Finding the strain along [001] under uniaxial stress that gives SnO2 (rutile) a target c-axis lattice thermal conductivity at 300 K

At which strain along [001] under uniaxial stress does the c-axis lattice thermal conductivity at 300 K of SnO2 (rutile) come to 55.86 W/(m K), within 0.30 W/(m K)? To answer this, PET-MAD-S 1.6 calculations are run in UPET 0.3.1 at several settings. No run can be made at settings other than -1, -0.5, 0, +0.5 and +1 %.

A first run is made at +1 %. It gives 54.44 W/(m K). Because the first run was made at an extreme setting and came out too low, every remaining choice lies on one side of it. The workflow therefore moves to 0 %, and this run returns 57.24 W/(m K). From the last two runs, a linear estimate puts the target at about +0.49 %. The run is made at +0.5 %, the nearest available setting, and gives 55.99 W/(m K). This value matches 55.86 W/(m K) within the tolerance, which ends the search.

The table below lists every run described above, in the order in which it was made.

| strain (%) | c-axis lattice thermal conductivity at 300 K (W/(m K)) |
|---|---|
| 1 | 54.44 |
| 0 | 57.24 |
| 0.5 | 55.99 |